**Setting the Fermi velocity of PtSe2 (CdI2 type) by biaxial strain in the (0001) plane**

Task: find the biaxial strain in the (0001) plane at which the Fermi velocity of PtSe2 (CdI2 type) reaches 4.64 ×10⁵ m/s, within 0.02 ×10⁵ m/s. Calculations use LDA in Elk. The input structures had already been relaxed using PBE+D3(BJ). The calculations cover -2.25, -1.5, -0.75 and 0 %. No other settings are available.

At 0 %, the first calculation gives 4.82 ×10⁵ m/s. Too high on the first run, which used an end setting. The remaining settings all lie on one side. Next: -1.5 %. Result: 4.63 ×10⁵ m/s. The result is close enough to 4.64 ×10⁵ m/s. The search ends here, after two runs.